This section searches for the pressure that gives HfB2 (P6/mmm) a mean nearest-neighbour distance of 2.0366 Å, within 0.0010 Å, using PBE in VASP 6.6.1. Only the settings 0, 2.5, 5, 7.5 and 10 GPa can be used for runs.

Our first setting is 0 GPa. The result is 2.0487 Å. The current value is too high. Since pressure usually brings the atoms closer together, the next setting has to lie on the side that corrects this, which is 2.5 GPa. It gives 2.0423 Å.

Drawing a straight line through the last two results, we expect the target near 4.7 GPa. We run the closest available setting, 5 GPa, and get 2.0362 Å. That is close enough to 2.0366 Å to fall within the tolerance, and the search stops after three runs.